## On the strain along [100] under uniaxial stress at which Zr3HfN4 (C2/m) attains a set density

The strain along [100] under uniaxial stress is to be found at which Zr3HfN4 (C2/m) has a density of 8.880 g/cm³, within 0.006 g/cm³. Calculations are done with r2SCAN in VASP. Runs can be performed at the following settings only: -3, -2, -1 and 0 %.

First, -2 % is tried, giving 8.919 g/cm³. So far the result is too high. It is known that stretching a crystal usually lowers its density. The next setting was therefore 0 %, which gave 8.844 g/cm³. A linear estimate from the last two runs puts the target near -1.0 %. The closest setting available is -1 %, which gives 8.882 g/cm³. This is close enough to the target. The search was completed in three runs.